# The volume per atom of TiTa2Nb3N6 (P3m1) as a function of the biaxial strain in the (0001) plane

Using VASP 6.6.1 with r2SCAN, we search for the biaxial strain in the (0001) plane at which the volume per atom of TiTa2Nb3N6 (P3m1) equals 10.377 Å³ to within 0.030 Å³. The settings open to us are limited to -1.6, -0.8, 0, +0.8 and +1.6 %, so only these can be considered.

We start with 0 % and obtain 10.674 Å³.

The result is too high. Physics helps with the next choice here: stretching a crystal usually gives it more volume. Following this, we move to -1.6 %, which gives 10.391 Å³.

This value is close enough to the target, so the search is finished.